Tuning AlN (wurtzite) to a set effective hole mass through the biaxial strain in the (0001) plane

Target: an effective hole mass of 0.67 mₑ for AlN (wurtzite), within 0.01 mₑ. The biaxial strain in the (0001) plane is varied. Runs use GLLB-SC in GPAW 26.7.0. Structures were relaxed with PBEsol before these calculations. Runs are available only at -2, -1, 0, +1 and +2 %.

Starting at +1 % gives 0.72 mₑ.

That is too high. One run does not show which way to go. A second run is made at -1 %. It gives 0.76 mₑ.

That step went the wrong way. The next run is at +2 % instead. It gives 0.67 mₑ.

That is close enough to 0.67 mₑ. Search done after three runs.